Calculations at the revPBE+D3(BJ) level in Quantum ESPRESSO were used to locate the biaxial strain in the (0001) plane at which Sb (R-3m) attains a mean nearest-neighbour distance of 2.9185 Å, to within 0.0005 Å. Runs can be carried out only at -1.5, -1, -0.5 and 0 %, with no intermediate settings.

A first calculation at −0.5 % gives a value of 2.9242 Å. With the current value too high, the choice of the next setting follows from the fact that stretching a crystal usually moves its atoms apart. Accordingly, −1.5 % is calculated next and yields 2.9188 Å. This value is within the tolerance, so the search ends after two runs.